# The biaxial strain in the (001) plane at which AlWO4 (Cmmm) reaches the wanted volume per atom

The question was at which biaxial strain in the (001) plane the volume per atom of AlWO4 (Cmmm) reaches 10.12 Å³, to within 0.02 Å³. I've tried to answer it with r2SCAN calculations in the unnamed plane-wave code. The calculations can only be run at -0.75, 0, +0.75 and +1.5 %.

To begin with I did a run at 0 % and got 9.90 Å³.

So far the value had come out too low. As stretching a crystal usually gives it more volume, the sensible next step was +1.5 %, and that run gave 10.11 Å³.

That falls within the tolerance, so no further runs were needed.